The question addressed here is which of 10 crystals of three elements has a volume per atom of 15.75 Å³, within 0.30 Å³. The volume per atom is calculated with SevenNet-l3i5 in SevenNet, one candidate at a time.

The known mean atomic masses of the candidates are listed in the table below.

```
candidate          mean atomic mass (u)
Al3CuPt (P-3m1)                   67.91
CdSiO3 (R32)                      37.70
Ni3PtGe4 (Pm)                     82.71
ZnSnAs2 (I-42d)                   83.48
HfCoPt6 (P4/mmm)                 175.99
Mg3Cd2O5 (I4/mmm)                 37.77
Si4Ge3C (P3m1)                    42.78
MnNi3N (P4/mmm)                   49.00
AlTlF4 (P4/mmm)                   51.23
FeRhGe (P-62m)                    77.13
```

For crystals of three elements, earlier results indicate that the volume per atom is mostly larger where the mean atomic mass is higher. The choice of the next candidate follows this.

For MnNi3N, the first candidate, the calculated volume per atom is 10.61 Å³. The result lies below the target. Moving to a higher mean atomic mass, the next candidate is ZnSnAs2, at 83.48 u, and it gives 26.39 Å³. A straight line through the last two results puts the target at a mean atomic mass of about 60.23 u. Of the remaining candidates, Al3CuPt comes nearest (67.91 u), and it gives 15.74 Å³. The search is complete, since this crystal meets the target, 15.75 Å³.